At which pressure does Nb2Pd3Se8 (Pbam) attain a minimum direct gap of 0.47 eV, within 0.01 eV? The question was addressed by a series of PBEsol calculations in VASP. Runs can be carried out at 0, 1.5, 3 and 6 GPa and at no other settings.

At 0 GPa, the first calculation yielded 0.56 eV. The first run was made at the extreme end of the available settings, and its result was too high. Only settings on one side therefore remain, and 1.5 GPa was taken next. It gave 0.47 eV. This is within the tolerance of the target, and the search was ended after two runs.